**Which thickness of a film with (101) faces brings FeNi (P4/mmm) to the wanted net spin moment per atom**

To find the thickness of a film with (101) faces at which the net spin moment per atom of FeNi (P4/mmm) comes to 1.665 μB (within 0.002 μB), I did a series of PBE calculations with VASP 6.6.1. Keep in mind that the calculations can only be done at 4.1, 8.2, 12.3 and 16.5 Å.

At 8.2 Å, the first result was 1.696 μB. Too high, but with only one run I couldn't tell which way to move. A second run at 4.1 Å gave 1.812 μB. The step moved away from the target, so the next run was at 16.5 Å, on the other side, giving 1.659 μB. The target lies between the results at 8.2 Å and 16.5 Å, so I tried 12.3 Å, which lies between them. It gave 1.664 μB. With that, the target of 1.665 μB is met within the tolerance, and the search is done.